We have 11 films that contain magnesium, and we want to find one with an electron affinity of 3.85 eV, within 0.10 eV. The electron affinity is calculated with RPBE in SIESTA, one candidate at a time. Before these calculations, the crystal structures had been relaxed with PBEsol. Here are the candidates together with their band gaps, taken from earlier calculations.

| candidate | crystal structure | film | band gap (eV) |
|---|---|---|---|
| LaMg2TaO6(11-20) | R-3 | 8.4 Å | 3.5 |
| Mg5TeS4(11-20) | R-3m | 5.7 Å | 0.2 |
| MgS(10-10) | P6_3mc | 3.5 Å | 3.9 |
| Mg4ZnO5(001) | Immm | 22.4 Å | 2.1 |
| MgCd3Se3S(11-20) | R3m | 8.5 Å | 2.1 |
| Sr2MgB2O6(100) | C2/m | 3.9 Å | 3.1 |
| MgScGaO4(11-20) | R3m | 4.9 Å | 3.3 |
| MgZn3S4(11-20) | P3m1 | 9.6 Å | 3.3 |
| MgZn3O4(010) | Cm | 8.1 Å | 2.0 |
| Mg5ZnO6(100) | C2/m | 12.7 Å | 3.6 |
| MgGeN2(11-20) | P3m1 | 9.6 Å | 0.8 |

Earlier calculations on films that contain magnesium show a trend that guides our choice: crystals of this kind with a larger band gap mostly have a smaller electron affinity. We begin the search with MgGeN2(11-20). The result is 3.59 eV. Too low. So the next pick has a smaller band gap. Mg5TeS4(11-20), with 0.2 eV, gives 3.78 eV. This falls within the tolerance, so the search is complete after two runs, and this crystal is our answer.